### Picking one of the crystals of space group P-6 that contain nitrogen by its density

Among 13 crystals of space group P-6 that contain nitrogen, which one has a density close to 11.67 g/cm³? We accept anything within 0.30 g/cm³. Each run is a PBEsol calculation in VASP 6.6.1.

We do know the mean atomic mass of every candidate. The table lists it:

```
candidate,mean atomic mass (u)
VW2N3,77
TaRuN2,78
TiCrN2,32
Ti3Si3N8,24
TiTaN2,64
TaMoN2,76
NbV2N3,39
Hf3Si3N8,52
TaAlN2,59
Ge3Sn3P5N3,55
Hf2Ti3CrN6,53
Ta2WN3,98
V3Ga3N8,34
```

We can lean on earlier results for crystals of space group P-6 that contain nitrogen. In those, the density is mostly higher where the mean atomic mass is higher. So we pick candidates with that in mind. The first candidate is Hf3Si3N8. Its density comes out at 6.49 g/cm³. The value is below the target. Next comes a crystal with a higher mean atomic mass: TaRuN2, at 78 u. Its result is 11.91 g/cm³. That is close enough to the target. This crystal is the one, and it took two runs to find.